This search aimed to find the biaxial strain in the (110) plane that brings the density of AlGa2As3 (P-4m2) to 4.595 g/cm³, within 0.008 g/cm³. All runs used GFN1-xTB in tblite. Only the settings 0, +1.5, +3 and +4.5 % were available for the runs.

A first run was made at 0 % and gave 4.665 g/cm³. Because stretching a crystal usually lowers its density and the last result was too high, the next setting followed directly: +3 %. Its run gave 4.542 g/cm³.

Drawing a straight line through the last two results put the target near +1.7 %. The closest setting we could use was +1.5 %. It gave 4.600 g/cm³. That result met the target of 4.595 g/cm³, and no further runs were made.